## Screening crystals of space group P4/mbm that contain nickel for a given formation energy

This section looks for a formation energy of -0.19 eV/atom, within 0.03 eV/atom, among 11 crystals of space group P4/mbm that contain nickel. We compute the formation energy of each candidate separately, with PBE in VASP. Earlier calculations provide the volume per atom for each candidate, as listed in the table.

```
candidate,volume per atom (Å³)
Lu2NiB2,14.14
Lu2InNi2,19.12
Dy4Zr5Ni2As4,20.76
PrIn2Ni9,13.92
Tb2InNi2,20.16
Nd2MgNi2,21.77
Tb2CdNi2,20.08
Tm4Zr5Ni2P4,19.17
LuZn2Ni4Cu5,13.18
Tb2Ni2Pd,18.64
Ni5Mo3B2,11.21
```

Earlier results for crystals of space group P4/mbm that contain nickel show that those with a larger volume per atom mostly have a lower formation energy. This guides the choice of candidate.

1. Lu2InNi2 is calculated first. It gives -0.54 eV/atom.
2. Since the result is too low, PrIn2Ni9 comes next. Its volume per atom of 13.92 Å³ is smaller. The calculation gives -0.20 eV/atom.

This crystal meets the target of -0.19 eV/atom. No more candidates need testing.